The question addressed here is at which biaxial strain in the (11-20) plane the density of BP (wurtzite) equals 3.19 g/cm³ to within 0.01 g/cm³. Calculations with PBEsol in VASP are used to answer it. The available runs are restricted to the settings -3.6, -2.4, -1.2 and 0 %.

Starting at 0 %, the calculation returns 3.00 g/cm³. It is known that stretching a crystal usually lowers its density. With the present value too low, the appropriate next setting is -2.4 %, and it gives 3.13 g/cm³. The last two results, joined by a straight line, reach the target at roughly -3.5 %. At -3.6 %, the nearest available setting, the result is 3.20 g/cm³. The value is within the tolerance of the target, so the search stops here, after three runs in total.